We want to find the pressure at which WMoN2 (P-3m1) has a mean nearest-neighbour distance of 2.1770 Å, give or take 0.0010 Å. To do so, we run calculations with PBE in Quantum ESPRESSO 7.5. The calculations can only be carried out at a fixed set of settings, namely 0, 4, 8 and 16 GPa.

We begin at 0 GPa, which gives 2.1835 Å. The value so far is too high. Since pressure usually brings the atoms closer together, the next setting to try is 4 GPa, on the side this points to. It gives 2.1763 Å. This is close enough to the target of 2.1770 Å, so the search stops after two runs.